Calculations with PBE in VASP 6.6.1 are used to find out at which shear strain between [100] and [001] the mean nearest-neighbour distance of K2IBr (P4/mmm) equals 3.61 Å, to within 0.01 Å. The set of settings for which runs can be carried out is fixed to 0, +2.25, +4.5 and +6.75 %.

At +2.25 %, the first calculation gives 3.57 Å.

The value is too low. Since one run alone does not tell which direction raises it, a second run follows at +4.5 %, giving 3.54 Å.

A straight line through the last two runs reaches the target at about −0.8 %. The nearest available setting is 0 %, which gives 3.61 Å.

This result is within the tolerance, so the search ends here.